The aim is to find, among 10 crystals that contain phosphorus, one with a mean nearest-neighbour distance of 2.4806 Å, within 0.0200 Å. Candidates are calculated one at a time with PET-OMat-S in UPET 0.3.1. Below, the known mean atomic mass is given for each candidate.

| candidate | mean atomic mass (u) |
|---|---|
| BSbP2 (R3m) | 48.6 |
| InBAsP (P3m1) | 57.9 |
| ZrHfNiP (P2_1/m) | 89.8 |
| Ga3As2P (P3m1) | 65.0 |
| GaIn4As2P3 (Imm2) | 77.2 |
| Cu2SnP2Cl2 (Fmm2) | 54.1 |
| ZnIn2SnP4 (Amm2) | 67.2 |
| Ga2In2Sb3P (Pmm2) | 95.7 |
| CrP (Pnma) | 41.5 |
| TaNb4P5 (R-3m) | 70.7 |

Among crystals that contain phosphorus, a higher mean atomic mass has mostly gone with a larger mean nearest-neighbour distance in earlier results. The search uses this as a guide.

For the first candidate, Ga3As2P, the result is 2.4353 Å.

TaNb4P5 follows, as its mean atomic mass of 70.7 u is higher and the last result was too low. The result is 2.5130 Å.

The last two results, joined by a straight line, suggest a mean atomic mass near 68.3 u. Next is ZnIn2SnP4 (67.2 u), the closest remaining, with 2.4797 Å.

The search is complete, since this crystal's result is within the tolerance.